## The biaxial strain in the (0001) plane at which Mg2ZnO3 (P-6m2) reaches a chosen band gap

At which biaxial strain in the (0001) plane does the band gap of Mg2ZnO3 (P-6m2) reach 3.62 eV, within 0.01 eV? Calculations with HSE06@PBE in GPAW answer this. The geometry of each crystal was taken from a previous relaxation with r2SCAN. The available settings are -1, -0.5, 0, +0.5 and +1 %, and no other values can be run.

The search begins with a run at 0 %, which gives 3.70 eV. The value lies above the target, but from one run we cannot tell which way to move. A run at -0.5 % gives 3.75 eV. From a straight line through the two latest points, the target should be near +0.80 %. At +1 %, the nearest possible setting, we get 3.62 eV. This is within the tolerance of the target, so the search ends here.